### Screening crystals of space group P-43m that contain nitrogen for a prescribed density

Among 11 crystals of space group P-43m that contain nitrogen, one is to be found whose density equals 5.422 g/cm³ within a tolerance of 0.200 g/cm³. The candidates are calculated one after another, with PBE in VASP 6.6.1.

The search is guided by the mean atomic mass, which is known for each candidate and given in the table below.

```
candidate  mean atomic mass (u)
Nb3N4                      47.8
Zr3SN4                     45.2
Si3N4                      20.0
B4N3                       12.2
ZrTa3N4                    86.3
Ga4AsN3                    49.5
Ga4Bi3N                   115.0
Si5N3                      22.8
MgSi4N                     25.1
Al4As3N                    43.3
Al4N3                      21.4
```

The selection is guided by earlier results for crystals of space group P-43m that contain nitrogen, in which a higher mean atomic mass mostly accompanies a higher density. The first candidate is MgSi4N, and its density is found to be 2.141 g/cm³. As the result is too low, ZrTa3N4 is taken next, its mean atomic mass of 86.3 u being higher. The calculation gives 8.304 g/cm³. From a linear estimate based on the last two results, the target should be met at a mean atomic mass near 57.7 u. The closest candidate left is Ga4AsN3, with 49.5 u, for which 5.718 g/cm³ is obtained. Drawing a straight line through the two most recent results places the target near a mean atomic mass of 45.3 u. The candidate closest to this is Zr3SN4 (45.2 u), which yields 4.627 g/cm³. A value below the target calls for a crystal with a higher mean atomic mass. The choice falls on Nb3N4 (47.8 u), which yields 5.315 g/cm³. The search is concluded here, as this crystal gives the required value.